Task: set the share of Cl replaced by Br so that the volume per atom of Cs2AgAuCl6 (I4/mmm) is 30.597 Å³, within 0.200 Å³. Method: PBEsol. Program: VASP. The available settings are 0, 33.3, 50, 83.3 and 100 %. No other setting can be run.

The first run, at 33.3 %, gives 29.997 Å³.

The value is too low. One run does not show the direction. A second run at 0 % gives 28.432 Å³.

From the last two runs, a straight line puts the target at about 46 %. At 50 %, the closest setting, the run gives 30.668 Å³.

This lies within the tolerance. The search is complete after three runs.